The question was which of 10 films that contain indium has a surface energy of 0.807 J/m², within 0.030 J/m². We calculated the surface energy for one candidate at a time with MACE-MPA-0 in MACE.

Earlier calculations had given the mean nearest-neighbour distance for every candidate, as shown in the following table.

| candidate | crystal structure | film | mean nearest-neighbour distance (Å) |
|---|---|---|---|
| CaAlInO4(11-20) | R3m | 5.1 Å | 1.9575 |
| In2O3(11-20) | R-3c | 5.5 Å | 2.1086 |
| GaIn3Te2Se2(100) | C2 | 12.2 Å | 2.7155 |
| In4CoAu(11-20) | R-3m | 4.5 Å | 2.6781 |
| InN(110) | zinc blende | 10.6 Å | 2.1487 |
| Na2Li4InSb(10-10) | R-3m | 4.2 Å | 2.8471 |
| GaIn2P3(11-20) | P3m1 | 4.1 Å | 2.4162 |
| Al2GaIn3N6(010) | Cm | 5.0 Å | 1.9113 |
| GaInAsN(11-20) | P3m1 | 3.8 Å | 2.0654 |
| ScInCdO4(11-20) | R3m | 7.0 Å | 2.0944 |

For films that contain indium, earlier results indicated that the surface energy is mostly lower where the mean nearest-neighbour distance is larger. The choice was guided by this.

The search began with Na2Li4InSb(10-10). Its surface energy was 0.445 J/m². The value was below the target. We moved to a smaller mean nearest-neighbour distance and took GaIn2P3(11-20) (2.4162 Å), which gave 0.496 J/m². The result fell short of the target, so we went to InN(110), whose mean nearest-neighbour distance of 2.1487 Å is smaller. It gave 1.283 J/m². After three runs, the search was stopped. The earlier results and the search rule pointed to a mean nearest-neighbour distance between 2.1487 Å and 2.4162 Å for a target of 0.807 J/m². No untried candidate lay in that interval, and the nearest value found was 0.496 J/m², for GaIn2P3(11-20).